The question addressed here is which biaxial strain in the (0001) plane yields a volume per atom of 16.624 Å³ for HgO (P3_221), within 0.030 Å³. It is answered by PBE+D3(BJ) calculations in VASP. Runs are possible at -1.5, -0.75, 0, +0.75 and +1.5 % only, and no other settings were considered.

At 0 %, a value of 16.935 Å³ is obtained.

It is known that stretching a crystal usually gives it more volume. With the value so far too high, −1.5 % was therefore calculated next, giving 16.622 Å³.

This is within the tolerance of the target, 16.624 Å³, and the search was ended after two runs.